This search concerns Si3GeC2 (P3m1). We want its density to come to 4.04 g/cm³, within 0.02 g/cm³, by choosing the pressure. Each setting is calculated with r2SCAN in the unnamed plane-wave code. Settings in between cannot be run. The allowed settings are 0, 5, 10, 15 and 20 GPa.

We start at 0 GPa. The result is 3.83 g/cm³. The last result was too low. The next step follows from the fact that pressure raises the density. We therefore try 10 GPa. The run gives 4.09 g/cm³.

The runs at 0 GPa and 10 GPa bracket the target. We try 5 GPa, which lies between them. The result is 3.97 g/cm³. The settings 5 GPa and 10 GPa are neighbours. The target of 4.04 g/cm³ lies between their results. Neither result is within the tolerance. The closer one is 10 GPa, with 4.09 g/cm³. A straight line between the two results reaches 4.04 g/cm³ at about 7.9 GPa.

Here are all of these runs in one table. The first row is the earliest run.

| pressure (GPa) | density (g/cm³) |
|---|---|
| 0 | 3.83 |
| 10 | 4.09 |
| 5 | 3.97 |